We want the biaxial strain in the (001) plane at which SiGeO4 (Cmmm) has a mean nearest-neighbour distance of 1.8236 Å, give or take 0.0030 Å. I used rigid-ion Morse in LAMMPS 22 Jul 2025 to find it. The runs are limited to -2, -1, 0, +1 and +2 %.

I started at 0 %. That gives 1.8346 Å. Right now the value is too high. Since stretching a crystal usually moves its atoms apart, I moved to -2 %. The value there is 1.7977 Å.

A straight line through the last two runs reaches the target at about -0.6 %. The nearest available setting is -1 %, which gives 1.8216 Å. This is close enough to 1.8236 Å. The search ends after three runs.